The task is to find the biaxial strain in the (001) plane that gives Hf4CN3 (Pm-3m) an in-plane stress of -3.34 GPa within 0.70 GPa. Each run is a PBEsol calculation in GPAW 26.7.0. Calculations can only be done at -1, -0.5, +0.5 and +1 %.

The first run is at -1 % and gives -7.32 GPa. So far the value is too low. The next setting follows from the fact that more stretching needs more tensile stress, which points to -0.5 %. Its result is -3.54 GPa. This is close enough to -3.34 GPa, and the search ends after two runs.